The task is to find the strain along [0001] under uniaxial stress at which the density of Cd3Te2Se (P3m1) reaches 5.80 g/cm³, within 0.01 g/cm³. Bond-order calculations in LAMMPS provide the answer. We can run calculations only at -1, 0, +1 and +2 %.

Starting at 0 %, the result is 5.85 g/cm³. The current result is too high, and stretching a crystal usually lowers its density. The search therefore tries +2 % next and obtains 5.80 g/cm³. That meets the target of 5.80 g/cm³ within the tolerance, and the search stops.